Screening crystals of space group P4/mmm for a target maximum atomic spin moment

This search covers 8 crystals of space group P4/mmm and targets a maximum atomic spin moment of 3.04 μB within 0.07 μB. The maximum atomic spin moment is calculated for each candidate in turn, with MS2 in VASP 6.6.1. For each candidate, the density of states near the Fermi level is already known from earlier calculations:

| candidate | DOS within 0.2 eV of the Fermi level (states/eV per atom) |
|---|---|
| ZrCrN2 | 0.326 |
| Co2AgIr | 0.683 |
| AgRu | 0.975 |
| ZrVN2 | 0.279 |
| Ba2NbRuO6 | 0.204 |
| TaRuPb2O6 | 0.223 |
| TaFePb2O6 | 0.127 |
| FePd | 0.605 |

Since earlier results for crystals of space group P4/mmm mostly pair a higher density of states near the Fermi level with a larger maximum atomic spin moment, we choose candidates accordingly. The first result, for ZrCrN2, is 2.58 μB. Since the value falls short, we try FePd, whose density of states near the Fermi level is higher at 0.605 states/eV per atom. It gives 3.05 μB. With this result the crystal meets the target of 3.04 μB, and we stop after two runs.